The question here is at which biaxial strain in the (010) plane the in-plane stress of TaNb5C2N4 (C2/m) reaches -4.6 GPa, within 0.9 GPa. Calculations with PBE in VASP are used to answer it. Only the settings -1.6, -0.8, +0.8 and +1.6 % can be used for the calculations.

The search begins at +0.8 %. The result is 4.3 GPa. So far the result is too high. It is known that more stretching needs more tensile stress, and this points to -1.6 % as the next setting. That run gives -9.5 GPa. A linear estimate from the last two runs puts the target at about -0.75 %. We run the nearest available setting, -0.8 %, and get -4.6 GPa. The value falls within the tolerance of the target, which completes the search in three runs.